We determine the biaxial strain in the (001) plane at which IrMoO5 (Amm2) has a volume per atom of 13.05 Å³. The tolerance is 0.03 Å³. Calculations use PBE as implemented in SIESTA. Calculations are available only at -2.4, -1.6, -0.8 and 0 %.

The first run, at 0 %, gives 13.28 Å³.

The result to date is too high. The next step follows from the fact that stretching a crystal usually gives it more volume. Setting -0.8 % gives 13.11 Å³.

The previous step helped but did not reach the target. We extend to -1.6 %, which gives 12.94 Å³.

Between -1.6 % and -0.8 %, two neighbouring settings, the result passes the target of 13.05 Å³. Both results lie outside the tolerance. With 13.11 Å³, -0.8 % is the closer of the two. The target would be reached at roughly -1.08 % on a straight line.